We want the pressure at which MoN2 (P6_3/mmc) has a band gap of 2.074 eV, give or take 0.010 eV. The runs below use B3LYP in VASP. Before these calculations, the structures had been relaxed with a different method, r2SCAN. Only the following settings are available for the runs: 0, 5, 10, 15 and 20 GPa.

At 0 GPa the result is 2.023 eV. The first run already used the setting at the end of the range, and the value came out too low. That leaves only the settings on one side to try, so the next run was 5 GPa. It gave 2.070 eV. That meets the target within the tolerance, and the search ends here.